The question addressed is which strain along [001] under uniaxial stress gives Al6AsP5 (Cm) a mean nearest-neighbour distance of 2.368 Å to within 0.001 Å. The answer comes from a series of PBEsol calculations in VASP 6.6.1. The available settings are -2, -1, 0, +1 and +2 %, and runs at any other setting are not possible.

The search begins at 0 %, where the calculation gives 2.374 Å. The value obtained so far is too high. Because stretching a crystal usually moves its atoms apart, the search moves to −1 %, which gives 2.368 Å. The value is close enough to the target, and the workflow ends the search at this point.